**Minimum direct gap as a selection criterion within crystals of space group I4/mmm that contain oxygen**

The aim is to find, among 9 crystals of space group I4/mmm that contain oxygen, a crystal whose minimum direct gap is 2.77 eV to within 0.08 eV. The minimum direct gap was computed with HSEsol in the unnamed plane-wave code, one candidate at a time. The crystal structures used here had been relaxed beforehand with PBEsol.

The table below lists the mean atomic mass of each candidate, which is already known.

```
candidate    mean atomic mass (u)
KCuO                           40
Ba3Sc2O6                       54
KLiO                           21
Ba2Ca3As2O2                    64
Ba2Zn3As2O2                    73
Li3SbO4                        26
Ba3In2O6                       67
KAgO                           54
Ba3Y2O6                        62
```

In earlier results for crystals of space group I4/mmm that contain oxygen, the mean atomic mass and the minimum direct gap mostly move in opposite directions, so that a higher mean atomic mass goes with a smaller minimum direct gap. We use this to pick candidates. Starting with KAgO, we obtain a minimum direct gap of 2.92 eV. This is above the target, so we turned to Ba3Y2O6, whose mean atomic mass of 62 u is higher. Its result is 3.99 eV. The result for Ba3Y2O6 moved away from the target, against the rule of thumb, so the mean atomic mass is not all that matters here. The search continues nonetheless. Since the result is too high, we moved to a higher mean atomic mass and calculated Ba2Zn3As2O2 (73 u), obtaining 1.08 eV. A linear estimate from the last two results places the target near a mean atomic mass of 67 u. The closest remaining candidate is Ba3In2O6, at 67 u, which gives 2.77 eV. The search is complete: this is the crystal being looked for.